Screening of crystals that contain tungsten by shear modulus

Goal: find among 8 crystals that contain tungsten one with a shear modulus of 57.97 GPa within 0.40 GPa. Candidates are calculated one after another using rev-vdW-DF2 in VASP 6.6.1. For each candidate, the formation energy is already known from earlier calculations. The values are:

| candidate | formation energy (eV/atom) |
|---|---|
| WMoSe4 (P-6m2) | −0.617 |
| WMoO4 (P-6m2) | −2.074 |
| WSeS (Cm) | −0.760 |
| WMoTe4 (P-6m2) | −0.154 |
| WSnSe4 (P-6m2) | −0.212 |
| WMoSe2S2 (P3m1) | −0.798 |
| WSe2 (P6_3/mmc) | −0.551 |
| WMoS4 (P-6m2) | −1.004 |

Among crystals that contain tungsten, a higher formation energy mostly goes with a lower shear modulus. This is known from earlier results. The search uses it to pick candidates.

The search starts with WMoS4, which gives 41.90 GPa. That is too low. Next comes a crystal with a lower formation energy: WMoO4, at −2.074 eV/atom. It gives 58.01 GPa. The target was 57.97 GPa. This crystal meets it. No further candidates are needed.